## Finding the biaxial strain in its plane that gives BiSbTe3 (single layer) a chosen band gap

The question is which biaxial strain in its plane brings the band gap of BiSbTe3 (single layer) to 0.979 eV, within 0.030 eV. Calculations with HSE06@PBE in GPAW 26.7.0 answer it. Before these calculations, each structure was relaxed with LDA. The set of possible settings is limited to 0, +1.5, +3 and +6 %.

First setting: 0 %. Result: 1.181 eV. The first setting lay at the edge of the range. The resulting value was too high. The search could only continue in one direction. It continued with +1.5 %. The value there is 1.058 eV.

The linear estimate from the last two runs is about +2.5 %. The closest setting on offer is +3 %. The result is 0.917 eV. No available setting hits 0.979 eV within the tolerance. The target lies between the results for +1.5 % and +3 %. The closest is +3 %, with 0.917 eV. Interpolating linearly between +1.5 % and +3 % gives about +2.3 %.